Our task is to find, among 12 crystals with the zinc-blende structure, a crystal whose maximum zone-centre phonon frequency without LO shift is 150 cm⁻¹, within 10 cm⁻¹. Each candidate is calculated in turn with PET-OMat-S, using UPET 0.3.1.

The following table gives the mean atomic mass of all candidates, known before the search begins.

| candidate | mean atomic mass (u) |
|---|---|
| ZnN | 40 |
| CdSe | 96 |
| MnTe | 91 |
| CdO | 64 |
| MgO | 20 |
| CdTe | 120 |
| CuO | 40 |
| AlP | 29 |
| CdS | 72 |
| CuI | 95 |
| GaSb | 96 |
| NbC | 52 |

Earlier results for crystals with the zinc-blende structure show that those with a higher mean atomic mass mostly have a lower maximum zone-centre phonon frequency without LO shift. We use this to guide the choice.

The search opens with NbC. Its maximum zone-centre phonon frequency without LO shift is 566 cm⁻¹. Since we are above the target, we choose a crystal with a higher mean atomic mass. CdTe, at 120 u, gives 129 cm⁻¹. The result is below the target. We therefore try CdSe, with a lower mean atomic mass of 96 u, and obtain 155 cm⁻¹. This value is within the tolerance, so this crystal is the one we wanted.